Aim: to find which of 10 crystals that contain gallium has a volume per atom of 18.510 Å³, within 0.600 Å³. The volume per atom is calculated with PET-OMAD-S in UPET, one candidate at a time. Already available for all candidates is the mean atomic mass, tabulated below.

\begin{tabular}{lrr}
\hline
candidate & structure & mean atomic mass (u) \\
\hline
YAl2GaN4 & P-42m & 34 \\
GaInN2 & P3m1 & 53 \\
Ga3InSb2N6 & P3m1 & 54 \\
GaSb & R-3m & 96 \\
Ga6AgIr & P-6m2 & 90 \\
ScAlGaInO6 & R3 & 35 \\
Sc4AlGa2InN8 & P2/m & 36 \\
AlGaAu2S4 & I-4 & 77 \\
GaBSbN3 & P3m1 & 41 \\
Ga2In2SbAs2P & C2 & 84 \\
\hline
\end{tabular}

Within crystals that contain gallium, the mean atomic mass and the volume per atom have so far tended to rise together, those with a higher mean atomic mass mostly having a larger volume per atom. This informs the selection.

1. First to be calculated is ScAlGaInO6, with 10.406 Å³.
2. Since the value lies below the target, AlGaAu2S4 is chosen for its higher mean atomic mass of 77 u. Its result is 20.656 Å³.
3. Since the value lies above the target, Ga3InSb2N6 is chosen for its lower mean atomic mass of 54 u. Its result is 14.105 Å³.

After three runs, the search was stopped. The selection rule, applied to the data collected, places the required mean atomic mass between 54 u and 77 u. No untried candidate lies within these bounds. Nearest result: AlGaAu2S4, with 20.656 Å³.